# Ti3VC2N2 (R-3m): setting the density by strain along [0001] under uniaxial stress

The question is which strain along [0001] under uniaxial stress brings the density of Ti3VC2N2 (R-3m) to 5.35 g/cm³, within 0.01 g/cm³. Calculations with PBE in VASP 6.6.1 answer it. Runs are possible only at -1.6, -0.8, 0, +0.8 and +1.6 %.

Run one is at −0.8 %. It gives 5.37 g/cm³.

The value so far is too high. It is known that stretching a crystal usually lowers its density. This points to 0 %. The run there gave 5.35 g/cm³.

This is close enough to 5.35 g/cm³. The search is complete.